**Searching crystals that contain aluminium for a wanted density**

Using LDA in VASP, the density was calculated for one candidate at a time, to find which of 12 crystals that contain aluminium reaches 3.98 g/cm³, within 0.10 g/cm³. The table below gives the mean atomic mass of each candidate, which is known beforehand.

<table>
<tr><th>candidate</th><th>mean atomic mass (u)</th></tr>
<tr><td>Al2Ga3As2P3 (Cm)</td><td>50.59</td></tr>
<tr><td>Al5In2 (C2/m)</td><td>52.08</td></tr>
<tr><td>Al8Ni6CuPt (Pmmm)</td><td>51.66</td></tr>
<tr><td>Al4GaInN6 (P3m1)</td><td>31.38</td></tr>
<tr><td>Al2Ga3As2P3 (R3m)</td><td>50.59</td></tr>
<tr><td>AlNi2Sb (Pmn2_1)</td><td>66.53</td></tr>
<tr><td>Sc3Al2N5 (I4/mmm)</td><td>25.89</td></tr>
<tr><td>CsYAl8 (C2/m)</td><td>43.77</td></tr>
<tr><td>GaAlSb2 (R3m)</td><td>85.06</td></tr>
<tr><td>PrAlGe (I4_1md)</td><td>80.17</td></tr>
<tr><td>YSc2AlGaIn3N8 (Cm)</td><td>45.75</td></tr>
<tr><td>AlGePbH (P3m1)</td><td>76.95</td></tr>
</table>

For crystals that contain aluminium, previous calculations suggest a simple rule: where the mean atomic mass is higher, the density is mostly higher. The next candidate is picked accordingly.

Starting with GaAlSb2, the calculated density is 4.99 g/cm³. Too high, so we looked for a lower mean atomic mass. The choice is AlGePbH, whose mean atomic mass is 76.95 u, and the result is 7.09 g/cm³. Contrary to the rule of thumb, AlGePbH took the value further from the target. The mean atomic mass is evidently not the only factor, so the search carries on. Since the value is too high, the next candidate should have a lower mean atomic mass. That is CsYAl8, at 43.77 u, and it yields 3.40 g/cm³. Since the value is too low, the next candidate should have a higher mean atomic mass. That is Al2Ga3As2P3 (Cm), at 50.59 u, and it yields 4.05 g/cm³. That settles it: Al2Ga3As2P3 (Cm) gives 4.05 g/cm³, close enough to 3.98 g/cm³, after four runs.